### Locating the share of C replaced by Si at which C (diamond) attains a given lattice parameter a

At which share of C replaced by Si does the lattice parameter a of C (diamond) come to 5.4174 Å, within 0.0900 Å? This was determined from Tersoff calculations performed in LAMMPS. Runs are available at 0, 50, 87.5 and 100 % and at no other settings.

At 50 %, the initial run gave a value of 4.3593 Å.

The value is too low, and one point alone does not indicate the direction of the trend. A second run at 0 % gave 3.5657 Å.

The step took the value away from the target. A run on the other side, at 87.5 %, returned 5.1332 Å.

The value moved towards the target without reaching it. A further calculation at 100 % returned 5.4289 Å.

The result is within the tolerance, and no further runs were needed. In total the search took four runs.